The target is a density of 10.287 g/cm³ (within 0.010 g/cm³) for Fe9NiPdPt (Amm2). Calculations with PBEsol in VASP 6.6.1 locate the required biaxial strain in the (100) plane. We considered exclusively the values -4.5, -3, -1.5 and 0 %.

At -1.5 %, the initial calculation yields 10.076 g/cm³. Physical reasoning sets the next step: stretching a crystal usually lowers its density. As the value is too low, the search continues at -4.5 % and obtains 10.283 g/cm³. This lies within the tolerance of the target, so the search ends after two runs.